Selection of a crystal with a given substitution energy from a set of indium-doped crystals that contain carbon

Which of 13 indium-doped crystals that contain carbon has a substitution energy of 1.66 eV, to within 0.10 eV, is determined by calculating one candidate after another with PBEsol in VASP. Earlier calculations provide the distance to the site's neighbours of every candidate, as summarised in the table below.

| candidate | crystal structure | defect | mean distance to neighbours (Å) |
|---|---|---|---|
| TiSiC2 | P3m1 | In-doped, cell of 36 atoms | 2.189 |
| Si4GeC3 | Amm2 | In-doped, cell of 32 atoms | 2.267 |
| TaSiC2 | P3m1 | In-doped, cell of 36 atoms | 2.215 |
| Si5SnC6 | Cm | In-doped, cell of 36 atoms | 2.174 |
| LiCdC12 | P6/mmm | In-doped, cell of 56 atoms | 3.514 |
| Ti3GeC2 | P6_3/mmc | In-doped, cell of 48 atoms | 2.944 |
| Si4GeSn2C5 | Pm | In-doped, cell of 24 atoms | 2.339 |
| NbSiC2 | R3m | In-doped, cell of 28 atoms | 2.229 |
| Nb2SnC | P6_3/mmc | In-doped, cell of 32 atoms | 3.099 |
| Y2MgC2 | P-6m2 | In-doped, cell of 35 atoms | 2.204 |
| CdSiTeC | R3m | In-doped, cell of 28 atoms | 2.219 |
| Si3Ge3SnC | Pmm2 | In-doped, cell of 32 atoms | 2.638 |
| HfTiSi2C4 | P3m1 | In-doped, cell of 32 atoms | 2.205 |

Candidates were chosen with reference to earlier results for indium-doped crystals that contain carbon, which show that a larger distance to the site's neighbours mostly goes with a lower substitution energy.

The search is started with In-doped HfTiSi2C4, which gives 2.85 eV.

This result is too high, so a crystal with a larger distance to the site's neighbours is taken next: In-doped Si3Ge3SnC, with a distance to the site's neighbours of 2.638 Å. It gives -0.20 eV.

The straight line through the latest two results reaches the target near a distance to the site's neighbours of 2.374 Å. In-doped Si4GeSn2C5, whose distance to the site's neighbours of 2.339 Å is the closest of the remaining candidates, is calculated next and gives -0.10 eV.

This result is too low, so a crystal with a smaller distance to the site's neighbours is taken next: In-doped TaSiC2, with a distance to the site's neighbours of 2.215 Å. It gives 1.36 eV.

A distance to the site's neighbours between 2.205 Å and 2.215 Å is indicated by the search rule together with the results obtained so far. Since no untried candidate has a distance to the site's neighbours within these bounds, no further calculations were carried out. The closest result, 1.36 eV, was obtained for In-doped TaSiC2.